Adjustment of share of Se replaced by S to reach the required volume per atom of CdCu2SnSe4 (I-42m)

At which share of Se replaced by S does the volume per atom of CdCu2SnSe4 (I-42m) come to 24.480 Å³, within 0.200 Å³? r2SCAN calculations in the unnamed code were used to find out. The calculations could be set up at 0, 25, 50, 75 and 100 % and at no other settings.

At 75 %, the initial run yielded 21.985 Å³. The result fell short of the target, and a single run did not show which way to go. A second run at 50 % gave 22.814 Å³. The change was in the right direction but too small. A run further on, at 25 %, gave 23.667 Å³. A straight line through the last two runs reached the target at about 1 %. The nearest available setting was 0 %, which gave 24.550 Å³. This satisfied the target value, 24.480 Å³, within the tolerance. The search was stopped after four runs.